Calculations with PBEsol in FLEUR were used to find at which strain along [1-100] under uniaxial stress the band gap of Na3Sb (P6_3/mmc) came to 0.412 eV, within 0.004 eV. At no setting other than 0, +1, +2 and +3 % was a run possible.

The run at 0 % came first and gave 0.441 eV.
The value from the first run was too high, and that run had already used a setting at the limit of the range. This left settings on one side only. The run with +1 % gave 0.413 eV.
With this value inside the tolerance, the search was complete after two runs.